Search over biaxial strain in the (001) plane for the in-plane stress of MgHgS2 (P-4m2)

The aim was an in-plane stress of -0.981 GPa for MgHgS2 (P-4m2), with a tolerance of 0.090 GPa, reached by varying the biaxial strain in the (001) plane. All runs were done in Quantum ESPRESSO 7.5 at the PBEsol level. Runs were available for -2, -1, +1 and +2 %, and only for these.

At +1 %, the starting point, the result was 0.448 GPa.

The result up to this point was too high, and more stretching needs more tensile stress. The search accordingly moved to -1 %, where the value was -0.475 GPa.

Taking a straight line through the previous two runs, the target lay at about -2.1 %. -2 % was the nearest setting available and gave -0.981 GPa.

The search ended here, since the result was within the tolerance.